The task is to find, among 9 crystals that contain titanium, a crystal whose maximum atomic spin moment is 0.44 μB within 0.03 μB. Each candidate is calculated in turn with LDA, using VASP. The structures used here come from an earlier relaxation with PBEsol.

Earlier calculations give the density of states near the Fermi level of each candidate:

```
candidate         DOS within 0.2 eV of the Fermi level (states/eV per atom)
TiNbO4 (I-4m2)                                                        0.687
TiCoGe (P-62m)                                                        0.850
LiTi2 (P6_3/mmc)                                                      1.903
TiCo4Mo (F-43m)                                                       1.750
TiMnSi2 (Pmn2_1)                                                      0.669
TiNbO4 (R-3m)                                                         0.706
LaTiPb4 (P6/mmm)                                                      0.969
TiNbO4 (P4/mmm)                                                       0.705
TiNbCo4 (F-43m)                                                       1.525
```

Earlier results hold a useful trend for crystals that contain titanium. Their maximum atomic spin moments mostly fall as their densities of states near the Fermi level rise, so a higher density of states near the Fermi level points to a smaller maximum atomic spin moment, and this guides the choice.

For the first candidate, TiCoGe, the result is 0.00 μB.

This is too low, so the next candidate has a lower density of states near the Fermi level: TiMnSi2, at 0.669 states/eV per atom. It gives 0.80 μB.

From a straight line through the two latest results, the target lies at a density of states near the Fermi level of roughly 0.750 states/eV per atom. We take TiNbO4 (R-3m), with 0.706 states/eV per atom, and obtain 0.46 μB.

The match is within the tolerance, so the search over crystals is complete.